In2Ge2O7 (Fd-3m): adjusting biaxial strain in the (001) plane to reach a set density

We looked for the biaxial strain in the (001) plane at which In2Ge2O7 (Fd-3m) has a density of 6.52 g/cm³, to within 0.02 g/cm³, using PET-OMat-S in UPET 0.3.1. Calculations could be set up at -2, -1, 0, +1 and +2 % and at no other settings.

The first run, at +1 %, gave 6.61 g/cm³.

Because stretching a crystal usually lowers its density and the last result was too high, the next setting followed directly: +2 %. Its run gave 6.52 g/cm³.

This was close enough to 6.52 g/cm³, which ended the search after two runs.